The search for a given density among crystals that contain iron

Among 13 crystals that contain iron, one with a density of 11.661 g/cm³ within 0.300 g/cm³ is sought. Candidates are calculated one after the other with MACE-MPA-0 using MACE.

The following table lists the known mean atomic mass of each candidate.

| candidate | structure | mean atomic mass (u) |
|---|---|---|
| Fe2CoPt | Pmmm | 91.4 |
| FeMoBiP | P3m1 | 97.9 |
| Mn3Ga2Fe3C2 | P-4m2 | 49.6 |
| Sr2TaFeO6 | P4/mmm | 50.8 |
| Cs2CdFeGe6N6 | Fm-3m | 59.6 |
| NaFeF3 | Cmcm | 27.2 |
| FeNi2Ir | Heusler | 91.4 |
| FeCuC2O6 | R-3 | 23.9 |
| BaSrFeBiSe6 | F-43m | 96.4 |
| FePd3 | Pmmm | 93.8 |
| FeRu7 | Fm-3m | 95.4 |
| V2FeAu | P4/mmm | 88.7 |
| GaFeO3 | R32 | 34.7 |

For crystals that contain iron, previous results suggest that the mean atomic mass and the density tend to rise together: those with a higher mean atomic mass mostly have a higher density. This serves as a guide in the present search.

Starting with FeCuC2O6, the calculated density is 3.981 g/cm³.

Since the result falls short of the target, the next candidate is chosen with a higher mean atomic mass. This is Fe2CoPt, with a mean atomic mass of 91.4 u, and its calculation yields 11.740 g/cm³.

The deviation from the target lies within the tolerance. This crystal is accordingly the one sought, found after two runs.